For Cd3Te2Se (Imm2), the aim is a minimum direct gap of 0.741 eV, within 0.030 eV. The pressure is varied, and each setting is calculated with PBEsol in VASP 6.6.1. No settings other than 0, 2, 4 and 8 GPa can be run.

At 0 GPa, the first calculation gives 0.471 eV. The opening run, at an outermost setting, returned a value below the target. All remaining candidates lie on one side of it. The search continues with 4 GPa, which gives 0.653 eV.

The last step went the right way but not far enough. The next run is at 8 GPa, further on. It gives 0.797 eV. No available setting meets the target of 0.741 eV. The results for 4 GPa and 8 GPa lie on either side of it. 8 GPa comes closest, at 0.797 eV. Linear interpolation places the target near 6.4 GPa.